Matching a wanted Debye temperature within a set of crystals of space group P-43m

In this section, 15 crystals of space group P-43m were searched for one with a Debye temperature of 1722.6 K to within 40.0 K. The runs were made one after another with PBEsol in Quantum ESPRESSO 7.5.

The volume per atom of each candidate was known from earlier calculations and is listed in the following table.

| candidate | volume per atom (Å³) |
|---|---|
| Ga4SbAs3 | 24.11 |
| Be3CdTe4 | 24.90 |
| H4BrN | 10.38 |
| Cs4SeS4 | 36.56 |
| B4AsN3 | 7.68 |
| SiC7 | 6.80 |
| Ga4SbN3 | 14.98 |
| Sn3P4 | 24.14 |
| Ga4SbP3 | 22.01 |
| Hg4Te3S | 32.28 |
| Al4AsP3 | 21.00 |
| GaAl3N4 | 10.71 |
| AlIn3As4 | 26.72 |
| Si3P4 | 18.16 |
| HfTi3Ni4Si4 | 14.46 |

Among crystals of space group P-43m, a larger volume per atom had mostly gone with a lower Debye temperature in earlier results. The choice of candidates followed this trend.

1. The first crystal calculated was Ga4SbP3. Its Debye temperature came out at 367.7 K.
2. The result fell short of the target, and a candidate with a smaller volume per atom was chosen, SiC7 at 6.80 Å³. This gave 1725.2 K.

It was thus the crystal that had been looked for, with a result matching the target of 1722.6 K.